Here we search 17 crystals of space group P4/mmm that contain lead for a volume per atom of 22.633 Å³, allowing 1.000 Å³ either way. Every calculation is a PET-MAD-S 1.6 run in UPET 0.3.1, made for one candidate before moving on.

The table lists the candidates together with their mean atomic masses, which are already known.

```
candidate     mean atomic mass (u)
KTlPb2I6                    141.93
TiPbSeO2                     73.21
NaTlPb2I6                   140.32
HgPbTe2                     165.75
Li4PbSe2I2                   71.86
SrPbF4                       61.80
CdPbTe2                     143.70
CaMg2Pb                      73.97
TlPbI2Cl                    140.17
GaPb2SbO6                    70.19
RbTlPb2I6                   146.56
Sn2Pb2TeSe2S                121.18
NbAlPb2O6                    63.03
CaPbF4                       53.88
SrTi2PbS6                    58.29
LiPb                        107.07
CsPbBrCl2                    98.18
```

Previous results for crystals of space group P4/mmm that contain lead suggest that a higher mean atomic mass generally accompanies a larger volume per atom. The choice of candidate is guided by this.

For the first candidate, TlPbI2Cl, we obtain a volume per atom of 44.087 Å³. Too high, so a lower mean atomic mass is wanted. We take CaMg2Pb (73.97 u), which yields 27.773 Å³. The result is above the target. The next candidate should have a lower mean atomic mass, and SrTi2PbS6, at 58.29 u, gives 21.705 Å³. That matches the target of 22.633 Å³, so this crystal is the one sought.